# Solution: the pressure needed for a given minimum direct gap of Si (diamond)

We look for the pressure that brings the minimum direct gap of Si (diamond) to 1.47 eV, allowing a deviation of 0.04 eV. Each run uses SCC-DFTB in DFTB+ 25.1. The available settings are 0, 2, 4, 6 and 8 GPa, and no other values can be run.

At 0 GPa, the first calculation gives 1.27 eV.

Next comes 2 GPa, which gives 1.48 eV. It is chosen because the first run, made at the extreme setting, gave a value that was too low, so only settings on the opposite side are left to try.

No more runs are needed, since this result is within the tolerance of the target.

An interpolation between the runs places exactly 1.47 eV at about 1.90 GPa.